Finding a crystal with a chosen bulk modulus among crystals that contain aluminium

This search covers 10 crystals that contain aluminium. The goal is a bulk modulus of 78.3 GPa, within 5.0 GPa. Candidates are calculated one at a time with PET-OMat-S in UPET. Previous calculations provide the volume per atom for all candidates. They are listed in the following table.

| candidate | volume per atom (Å³) |
|---|---|
| Al3GaSbAs3 (Ima2) | 25.21 |
| TiAlNiRu (P4mm) | 13.55 |
| Hf6AlSn (Pm-3) | 21.23 |
| YScAlN3 (Cm) | 11.83 |
| Al5As2P3 (R3m) | 21.90 |
| MnAl2FeSn2 (P-4m2) | 17.22 |
| AlRhRuW (P4mm) | 14.26 |
| Al3GaP2N2 (Pm) | 15.19 |
| ZnAlCdAgS4 (I-4) | 22.29 |
| Y3Sc4AlN8 (Pm) | 12.50 |

The choice is guided by earlier results for crystals that contain aluminium. In those, the volume per atom and the bulk modulus mostly move in opposite directions. A larger volume per atom therefore points to a lower bulk modulus. First comes Y3Sc4AlN8. The calculated bulk modulus is 162.7 GPa. We are above the target. Next is Hf6AlSn, with a larger volume per atom of 21.23 Å³. Its result is 106.0 GPa. Too high. We move to a larger volume per atom and choose ZnAlCdAgS4 (22.29 Å³). The result is 62.4 GPa. By a straight line through the last two results, we need a volume per atom of about 21.90 Å³. Al5As2P3 has 21.90 Å³, the nearest value left. Its result is 75.5 GPa. The result is close enough to the target. This crystal is the answer.